### The biaxial strain in the (001) plane required for a set in-plane stress in RbKAs2F12 (P-1)

Exercise: at which biaxial strain in the (001) plane does the in-plane stress of RbKAs2F12 (P-1) reach 0.39 GPa, within 0.04 GPa? We answer this with PBEsol calculations in the unnamed plane-wave code. Consider only -1.6, -0.8, +0.8 and +1.6 %, since runs at any other setting are not possible here.

A first calculation at -1.6 % gives -0.43 GPa.

The current result is too low. It is known that more stretching needs more tensile stress. The search therefore moves to -0.8 %, which gives -0.20 GPa.

A straight line through the last two runs reaches the target at about +1.25 %. The nearest available setting is +1.6 %, which gives 0.40 GPa.

The value is accepted. In total, three runs were made.